Calculations with r2SCAN in the unnamed code are used to find the biaxial strain in the (001) plane at which the effective electron mass of Ca2TiSiO6 (Fm-3m) comes to 1.20 mₑ, to within 0.01 mₑ. Calculations are available only at 0, +1.5, +3 and +4.5 %.

The search begins at 0 %, where the result is 1.10 mₑ. A value that is too low at the very edge of the range leaves only one direction open. Accordingly, +1.5 % is tried next, with a result of 1.15 mₑ.

A linear estimate from the last two runs places the target at about +3.0 %. The run is made at +3 %, the nearest available setting, and gives 1.19 mₑ. The value is thus close enough to the target of 1.20 mₑ, and the search concludes.